Lattice parameter b of Mg4Te2SeS (Pm) as a function of share of Mg replaced by Zn

Below, the share of Mg replaced by Zn is varied for Mg4Te2SeS (Pm) until its lattice parameter b lies within 0.0100 Å of 4.1867 Å. The calculations were done in SIESTA with AM05. Calculations are available only at the following settings: 0, 25, 50, 75 and 100 %.

We start at 100 %, which gives 4.1431 Å. With the first run at the edge of the range and its value too low, there is just one direction left. We continue with 50 % and obtain 4.2140 Å. A linear estimate from the last two runs puts the target near 69 %. We use the closest available setting, 75 %, and get 4.1805 Å. Since this is within the tolerance, the search is complete.